### Dependence of the volume per atom of Si3SnC4 (P3m1) on biaxial strain in the (0001) plane

Question: at which biaxial strain in the (0001) plane does the volume per atom of Si3SnC4 (P3m1) reach 11.77 Å³, within 0.06 Å³? The answer is obtained from PBEsol calculations in the unnamed plane-wave code. Calculations are available only at -3, -1.5, 0, +1.5 and +3 %.

Run 1: -1.5 %, result 11.35 Å³. The result is too low. The next setting, +1.5 %, was taken on the side indicated by the fact that stretching a crystal usually gives it more volume. It gave 11.96 Å³. A straight line through the last two runs reaches the target at about +0.6 %. The nearest available setting is 0 %, which gives 11.65 Å³. The search ends without a match. Settings 0 % and +1.5 % are neighbours and their results enclose 11.77 Å³, yet both fall outside the tolerance. Closest: 0 %, 11.65 Å³. Interpolated setting for the target: about +0.6 %.